We look for the share of Ta replaced by Nb that gives TaRuSb (half-Heusler) a longitudinal speed of sound of 4.81 km/s, to within 0.02 km/s, using PET-OMAD-S in UPET. We can run the calculations only at 0, 25, 50, 75 and 100 %.

The run at 100 % gives 5.22 km/s. At the extreme setting tried first, the value is too high, so only one direction is open. The next run takes 75 % and returns 5.09 km/s. A straight line through the last two runs reaches the target at about 21 %. The nearest available setting is 25 %, and it gives 4.89 km/s. The linear estimate from the last two runs points to 5 %. We run at 0 %, the closest setting we have, and get 4.80 km/s. The value is close enough to 4.81 km/s, so the search closes after four runs.